# Identifying a crystal with a prescribed ionisation energy among films that contain scandium

We searched among 8 films that contain scandium for one with an ionisation energy of 8.05 eV, within 0.10 eV, calculating the ionisation energy with PBE0 in the unnamed plane-wave code for one candidate at a time. The geometries underlying these results were relaxed with PBE in a preceding step. The following table gives, for each candidate, the band gap known from earlier calculations.

| candidate | crystal structure | film | band gap (eV) |
|---|---|---|---|
| ScN(001) | rock salt | 6.8 Å | 1.9 |
| YSc2N3(010) | C2/m | 14.8 Å | 1.8 |
| Y2ScInN4(100) | I4/mmm | 9.5 Å | 2.0 |
| Sc2SeC(11-20) | R3m | 7.6 Å | 2.4 |
| ScPO4(100) | I-4 | 11.4 Å | 5.2 |
| ScAl2InO6(010) | P2_1/c | 10.3 Å | 4.0 |
| YScInN3(100) | Imm2 | 10.0 Å | 1.5 |
| ScAl3Ga2N6(010) | C2/m | 8.9 Å | 2.0 |

Since earlier results for films that contain scandium show that a higher ionisation energy is mostly found where the band gap is larger, the search was directed accordingly.

The initial calculation, for Y2ScInN4(100), gives 4.30 eV. This is below the target, so we turned to a crystal with a larger band gap, namely ScPO4(100) (5.2 eV), which gives 8.09 eV. This candidate is accordingly the crystal in question, which brought the search to an end.